**Which pressure gives H3SeC4 (P2_1/c) the wanted lattice parameter c**

At which pressure does the lattice parameter c of H3SeC4 (P2_1/c) reach 7.33 Å, within 0.04 Å? We answer this with HSE06+D3 calculations in VASP 6.6.1. The search is limited to the settings 0, 2, 3 and 4 GPa.

The first run, at 0 GPa, gives 8.04 Å.
The value so far is too high. Since pressure usually shortens the lattice parameters, the search moves to 2 GPa, which gives 7.53 Å.
From a linear estimate on the last two points, the target lies at about 2.8 GPa. The run at the nearest setting, 3 GPa, gives 7.41 Å.
A straight line through the two latest results meets the target near 3.7 GPa, so the next run uses 4 GPa and returns 7.31 Å.
This lies within the tolerance of the target, so the search ends here.

For reference, the following table lists the runs described above in chronological order.

| pressure (GPa) | c (Å) |
|---|---|
| 0 | 8.04 |
| 2 | 7.53 |
| 3 | 7.41 |
| 4 | 7.31 |